Finding the biaxial strain in the (001) plane that gives GeO2 (rutile) a set minimum direct gap

At which biaxial strain in the (001) plane would the minimum direct gap of GeO2 (rutile) come to 3.562 eV, within 0.020 eV? We answered this with HSE06 runs in VASP 6.6.1. The structures had been relaxed beforehand with PBEsol. Runs were possible only at -3.6, -2.4, -1.2 and 0 %.

The first run, at -2.4 %, gave 3.854 eV. The value was above the target, and the direction was not yet known, so we tried -3.6 % next. This gave 4.024 eV. Following a straight line through the previous two runs to about -0.3 %, we ran at the nearest setting, 0 %, and obtained 3.558 eV. That met the target. The final setting was 0 %, giving 3.558 eV, after three runs.